# A prescribed minimum optical phonon frequency for TiCoAs (half-Heusler) and the shear strain between [001] and [110] required to reach it

The shear strain between [001] and [110] at which the minimum optical phonon frequency of TiCoAs (half-Heusler) attains 249.1 cm⁻¹, to within 0.4 cm⁻¹, is to be determined. For this purpose, calculations are carried out with PBEsol using VASP. The settings open to calculation are restricted to 0, +1.5, +3 and +4.5 %.

A first calculation is made at +1.5 %, giving 255.1 cm⁻¹. Because the value is too high and the direction of the required change is not yet known, a second calculation is performed at 0 %. The result is 258.1 cm⁻¹. A straight line through the last two runs reaches the target at about +4.5 %. The nearest available setting is +4.5 %, which gives 249.2 cm⁻¹. This is within the tolerance, and the search ends.